**Screening crystals of space group P-3m1 that contain palladium for a target formation energy**

Which of 12 crystals of space group P-3m1 that contain palladium has a formation energy of 0.0975 eV/atom, within 0.0200 eV/atom? The candidates are calculated one by one with PBEsol in VASP 6.6.1.

Values of the volume per atom, known from earlier calculations, are tabulated below for all candidates.

```
candidate,volume per atom (Å³)
La2CdPd4Pb,21.521
Co6Pd,11.065
Rb4PdPtC4,25.761
CoCuPd,12.317
FeCoPd,12.333
PdPtTe2,21.217
K4PdPtC4,23.432
CuPd5Sn6,19.495
HgPd2Te3,23.896
Na4PdPtC4,18.025
Cs4PdPtC4,28.270
PdPt2,14.818
```

Earlier results for crystals of space group P-3m1 that contain palladium show that those with a larger volume per atom mostly have a lower formation energy. This guides the choice of candidates.

Starting with PdPt2, the calculation gives a formation energy of -0.0261 eV/atom. As the value falls short of the target, the next candidate is chosen with a smaller volume per atom. This is CoCuPd (12.317 Å³), which yields 0.1031 eV/atom. This crystal is therefore the one sought, and the search ends.